### Screening films with (100) faces for a target ionisation energy

This memo covers a search through 13 films with (100) faces for an ionisation energy of 4.737 eV, with a tolerance of 0.100 eV. I run HSE06 calculations in VASP on one candidate at a time. The crystal structures were relaxed beforehand with PBEsol.

I collected the band gap of the candidates from earlier calculations in the following table.

```
candidate       crystal structure                   film  band gap (eV)
Ga3Sb2As(100)               I-4m2                  6.3 Å          0.477
TiO2(100)                  rutile                 11.5 Å          3.657
Al2GaAs3(100)               I-4m2                  6.0 Å          0.851
Si2Ge3Sn(100)               I-4m2        8.1 Å, H-capped          1.538
ZrTiO4(100)                 I-4m2                  3.9 Å          5.354
In3Sb2As(100)               I-4m2                  6.8 Å          0.692
ZrHfSe4(100)                I-4m2                  7.9 Å          1.088
LiMgAs(100)                P4/nmm                 11.8 Å          0.236
KLaTiO4(100)               P4/nmm                  7.6 Å          4.383
Te5Se(100)                     C2                 11.8 Å          1.077
HfWO4(100)                   P2_1                  9.8 Å          0.860
Sc2GeTe4(100)               I-4m2                 14.6 Å          1.084
Ga5Sb3AsP(100)                  –  8 Å, P at the surface          1.417
```

My choice follows a trend from earlier results for films with (100) faces: a larger band gap mostly means a higher ionisation energy.

For KLaTiO4(100), the first candidate, I get 5.529 eV.

Above the target, so next comes Si2Ge3Sn(100), whose band gap is smaller at 1.538 eV. It gives 4.755 eV.

This crystal meets the criterion, so I stopped after two runs.